**Which biaxial strain in the (0001) plane gives Zr6TiN7 (R-3m) the wanted mean nearest-neighbour distance**

This entry looks for the biaxial strain in the (0001) plane at which Zr6TiN7 (R-3m) has a mean nearest-neighbour distance of 2.244 Å, within 0.001 Å. The runs use LDA in VASP. No setting other than 0, +0.5, +1 and +1.5 % is open for a run.

First run: 2.235 Å at 0 %.

The last result was too low. The choice of the next setting follows from the fact that stretching a crystal usually moves its atoms apart. That setting is +1 %. It yields 2.244 Å. This lies close enough to the target of 2.244 Å. The search stops after two runs.